Calculations with PET-OMat-S in UPET, done for one candidate at a time, are used to find which of 13 crystals that contain lutetium has a volume per atom of 14.548 Å³, within 0.300 Å³.

Known values of mean atomic mass for all candidates:

```json
[
  {"candidate": "LuYV2O8", "structure": "I-4", "mean atomic mass (u)": 41.1},
  {"candidate": "CsLuC2O6", "structure": "C2/c", "mean atomic mass (u)": 42.8},
  {"candidate": "LuSi", "structure": "Cmcm", "mean atomic mass (u)": 101.5},
  {"candidate": "Lu2FeRuSi2", "structure": "P-4m2", "mean atomic mass (u)": 93.8},
  {"candidate": "LuV2BiO8", "structure": "I-4", "mean atomic mass (u)": 51.2},
  {"candidate": "LuF3", "structure": "P-3m1", "mean atomic mass (u)": 58.0},
  {"candidate": "LuN", "structure": "rock salt", "mean atomic mass (u)": 94.5},
  {"candidate": "LuMg2B6", "structure": "Cmmm", "mean atomic mass (u)": 32.0},
  {"candidate": "NaLuO2", "structure": "I4_1/amd", "mean atomic mass (u)": 57.5},
  {"candidate": "LuNi2", "structure": "cubic Laves", "mean atomic mass (u)": 97.5},
  {"candidate": "Lu2Zn17", "structure": "R-3m", "mean atomic mass (u)": 76.9},
  {"candidate": "LuRu3B2", "structure": "P6/mmm", "mean atomic mass (u)": 83.3},
  {"candidate": "Lu3TlC", "structure": "Pm-3m", "mean atomic mass (u)": 148.3}
]
```

Guiding the choice is a trend seen in earlier results for crystals that contain lutetium: a higher mean atomic mass mostly goes with a larger volume per atom. The first candidate is LuRu3B2, with a volume per atom of 13.012 Å³. This is too low, so a crystal with a higher mean atomic mass comes next: LuNi2, whose mean atomic mass is 97.5 u. It gives 14.599 Å³. With this crystal found, the search is complete after two runs.